At which pressure does HfAl3 (I4/mmm) reach a lattice parameter a of 3.944 Å, within 0.005 Å? Runs with r2SCAN in VASP 6.6.1 answer this. Only 0, 2.5, 5 and 10 GPa are open for calculation.

The first calculation, at 0 GPa, returns 3.973 Å.

As pressure usually shortens the lattice parameters, a value that is too high calls for a step toward 5 GPa. That run gives 3.922 Å.

A straight line through the last two runs reaches the target near 2.8 GPa. Nearest available setting 2.5 GPa gives 3.947 Å.

Close enough to the target of 3.944 Å. Search finished.